**Finding a crystal with a given minimum direct gap among crystals that contain carbon**

Among 9 crystals that contain carbon, we looked for one with a minimum direct gap of 1.07 eV, allowing 0.07 eV, and evaluated the candidates one by one with revPBE in VASP. Before the calculations, the structures were relaxed with a different method, PBEsol. Below, each candidate is shown with its known mean atomic mass.

| candidate | mean atomic mass (u) |
|---|---|
| HfSi3C4 (P3m1) | 39 |
| TiSi3C4 (P3m1) | 23 |
| ZrSi3C4 (P3m1) | 28 |
| ZrSiC2 (R3m) | 36 |
| AlCuC2O6 (R-3) | 21 |
| Si2C3 (R3m) | 18 |
| SiC (P3m1) | 20 |
| SiC (P6_3mc) | 20 |
| SiC (R3m) | 20 |

Since crystals that contain carbon with a higher mean atomic mass have mostly shown a smaller minimum direct gap in earlier results, the candidates are chosen with this in mind.

1. A first calculation for Si2C3 yields a minimum direct gap of 1.67 eV.
2. Since the result is too high, we chose ZrSi3C4, whose mean atomic mass is higher at 28 u, and obtained 1.23 eV.
3. This is too high, so we turned to a crystal with a higher mean atomic mass: ZrSiC2, whose mean atomic mass is 36 u, gives 1.05 eV.

The result falls within the tolerance, so this is the crystal the search was looking for.